Search over strain along [001] under uniaxial stress for CaF2 (fluorite): the band gap should come to 8.00 eV within 0.01 eV. Calculations: r2SCAN+D3(BJ), GPAW 26.7.0. Runs are limited to 0, +1, +2 and +3 %.

Starting at 0 %, the result is 8.06 eV. With the first run at one end of the range and its value too high, there is only one direction left to search. +2 % comes next and yields 7.94 eV. From a linear estimate, the target lies at about +1.0 %. Running the nearest setting, +1 %: 8.00 eV. This meets the target within the tolerance, and no further runs are needed.